Calculations with PBEsol in VASP are used to find the share of Li replaced by Ag at which the density of Li (fcc) equals 7.7 g/cm³ within 0.4 g/cm³. Only the settings 0, 25, 50, 75 and 100 % are available for calculation, and no values in between can be run.

Starting at 75 %, the result is 8.6 g/cm³. That is too high, and one run does not show which way to go, so a second run follows at 25 %. It gives 3.3 g/cm³. Since the target falls between the results at 25 % and 75 %, the next run is at 50 %, between them. It gives 6.4 g/cm³. No setting reaches the target. The neighbouring settings 50 % and 75 % bracket 7.7 g/cm³, but neither result is within the tolerance. The closer one is 75 %, at 8.6 g/cm³, and a straight line between the two results would reach the target at about 65 %.

Each run mentioned above appears in the table below, listed in the order it was made.

<table>
<tr><th>share replaced (%)</th><th>density (g/cm³)</th></tr>
<tr><td>75</td><td>8.6</td></tr>
<tr><td>25</td><td>3.3</td></tr>
<tr><td>50</td><td>6.4</td></tr>
</table>